### Selection of a crystal with a given minimum optical phonon frequency from crystals that contain gallium

Objective: identify which of 13 crystals that contain gallium has a minimum optical phonon frequency of 99.77 cm⁻¹, within 2.00 cm⁻¹. The minimum optical phonon frequency is calculated for one candidate at a time with PET-MAD-S 1.6 in UPET 0.3.1. The bulk modulus of each candidate, known from earlier calculations, is listed below.

```
candidate    structure  bulk modulus (GPa)
Al3Ga2As3N2        R3m                94.8
AlGaAg2Se4         I-4                53.7
Ga3AsPN             Cm                95.3
Ga6Sb3AsP2        P3m1                59.5
GaTlAsP            R3m                58.2
GaBSbN            P3m1                99.3
Al11Ga            Amm2                82.3
AlGa2AsP2         P3m1                73.7
GaAs          wurtzite                63.5
GaBSbN          Pmn2_1               111.2
AlGaIn4P6           Cm                69.0
GaIn2Sb3          P3m1                44.3
Ga3In2SbAs4        R3m                55.3
```

Among crystals that contain gallium, a higher bulk modulus has mostly gone with a higher minimum optical phonon frequency in earlier results. The next candidate is chosen on this basis.

For Al11Ga, the first crystal calculated, the minimum optical phonon frequency comes out as 65.28 cm⁻¹. To raise the result, GaBSbN (Pmn2_1) is chosen, whose bulk modulus is higher (111.2 GPa). Its value is 98.95 cm⁻¹. The search is complete: the crystal sought has been identified after two runs.